The question here is at which thickness of a film with (111) faces the minimum direct gap of CdF2 (fluorite) reaches 4.126 eV, within 0.007 eV. We answer it with r2SCAN calculations in VASP 6.6.1. Only a fixed set of settings is available for runs, namely 6.2, 9.3, 12.5 and 15.6 Å.

Our first run is at 6.2 Å, with a result of 4.241 eV. With the first run at one end of the range and its value too high, the remaining choices all lie on one side. Running 9.3 Å gives 4.171 eV. The last step went the right way but not far enough, so we go further, to 12.5 Å. It gives 4.130 eV. The target of 4.126 eV is met within the tolerance, and the search ends here.